The question is which of 15 crystals that contain silver has a formation energy of 0.255 eV/atom, within 0.060 eV/atom. We calculate the formation energy with PBE in VASP 6.6.1, one candidate at a time. What we already know for every candidate is the mean atomic mass, listed here.

| candidate | mean atomic mass (u) |
|---|---|
| NiCuAg4Sn2 (Pm) | 98.9 |
| NaAgCl2 (P3m1) | 50.4 |
| Na12In2CuAgO8 (Amm2) | 33.5 |
| AgAuSn2 (P3m1) | 135.6 |
| Li2MgZnAg4 (R-3m) | 66.9 |
| ZnCd2Ag4Pd (R-3m) | 103.5 |
| TaAgS2 (P6_3mc) | 88.2 |
| Cd3FeAg12 (Pmm2) | 105.5 |
| K2VAgS4 (Fddd) | 45.7 |
| AgAu2Sb2 (I4/mmm) | 149.1 |
| CoAg (CsCl type) | 83.4 |
| Cu7AgO4 (R-3m) | 51.4 |
| K4NaAgCl6 (Cmmm) | 41.7 |
| AgIrW2 (Pmm2) | 166.9 |
| AgPt (P4/mmm) | 151.5 |

So for crystals that contain silver, the earlier results suggest a rule: when the mean atomic mass is higher, the formation energy is mostly higher too. We use that to pick candidates.

So we try TaAgS2 first, and the formation energy is -0.719 eV/atom. The result is below the target, so we pick a crystal with a higher mean atomic mass, namely AgPt at 151.5 u, and get 0.049 eV/atom. Since that's too low, we look for a higher mean atomic mass. For AgIrW2 the mean atomic mass is 166.9 u, and the result is 0.244 eV/atom. So this crystal is the match, and the search ends after three runs.